The pressure that gives CdGeBr2O2 (Pmm2) a chosen mean nearest-neighbour distance

This entry finds the pressure at which the mean nearest-neighbour distance of CdGeBr2O2 (Pmm2) reaches 2.1848 Å, within 0.0020 Å. Calculations with LDA in SIESTA supply each value. Runs are possible at 0, 1.5, 3 and 6 GPa only.

Starting at 6 GPa, the calculation gives 2.1516 Å. The current value is too low. It is known that pressure usually brings the atoms closer together. This points the search to 3 GPa, and the run there gives 2.1674 Å. A straight line through the last two runs reaches the target at about −0.3 GPa. The nearest available setting is 0 GPa, and it gives 2.1858 Å. With this result inside the tolerance, the search concludes after three runs.